Determination of the strain along [111] under uniaxial stress that gives TiW (CsCl type) the required maximum zone-centre phonon frequency without LO shift

The question addressed here is which strain along [111] under uniaxial stress gives TiW (CsCl type) a maximum zone-centre phonon frequency without LO shift of 249 cm⁻¹, with a tolerance of 1 cm⁻¹. The answer is obtained from PBEsol calculations in SIESTA 5.4.2. Runs can be carried out at -2.4, -1.2, 0, +1.2 and +2.4 % only.

The first run, at -1.2 %, gives 254 cm⁻¹. The target has been exceeded. A second point is needed to determine the direction, so a run at -2.4 % follows, giving 258 cm⁻¹. From the last two points, a linear estimate puts the target at roughly +0.3 %. Using 0 %, the nearest available setting, the calculation gives 249 cm⁻¹. The result matches the target within the tolerance, and the workflow stops after three runs.